Screening crystals of space group P-43m that contain sulfur by Debye temperature

Among 12 crystals of space group P-43m that contain sulfur, I looked for one with a Debye temperature of 289.9 K, within 6.0 K. I calculated the Debye temperature with Stillinger-Weber in LAMMPS, one candidate at a time.

From earlier calculations I already have the mean nearest-neighbour distance of every candidate. They are listed here:

```
candidate	mean nearest-neighbour distance (Å)
Hg4TeS3	2.5789
ZnCd3S4	2.4393
Hg4Se3S	2.5812
Cd4Se3S	2.5736
Zn3CdS4	2.3765
Cd4Te3S	2.6601
Cd3HgS4	2.5284
CdHg3S4	2.5314
Cd4TeS3	2.5785
Zn4SeS3	2.3736
Hg4Te3S	2.6520
Cd4SeS3	2.5431
```

In my earlier results for crystals of space group P-43m that contain sulfur, those with a larger mean nearest-neighbour distance mostly have a lower Debye temperature. I used this to guide the choice, but only within crystals of space group P-43m that contain sulfur.

First I calculated Zn4SeS3 and got 327.2 K. To bring the value down, I turned to a crystal with a larger mean nearest-neighbour distance. That was ZnCd3S4, at 2.4393 Å, which gave 331.0 K. ZnCd3S4 did not follow the rule of thumb: its result moved away from the target. So the mean nearest-neighbour distance is only part of the picture, and the search continued. Since the result was too high, the next candidate needed a larger mean nearest-neighbour distance. I chose CdHg3S4, with 2.5314 Å, and got 228.6 K. The value lies below the target, so I went on to Cd3HgS4, whose mean nearest-neighbour distance is smaller (2.5284 Å). It gave 291.7 K. That matches the target of 289.9 K within the tolerance, which makes this crystal the one sought. The search took four runs.